We seek the share of Te replaced by Se at which PdTe2 (Pa-3) has a density of 8.21 g/cm³, within 0.04 g/cm³. The answer comes from PBEsol calculations in VASP 6.6.1. The calculations can be done at 0, 37.5, 50, 87.5 and 100 % only.

The first run, at 87.5 %, gives 7.66 g/cm³.

The result falls short of the target. We need a second point to find the direction. At 37.5 % we get 8.18 g/cm³. This is within the tolerance, and the search ends.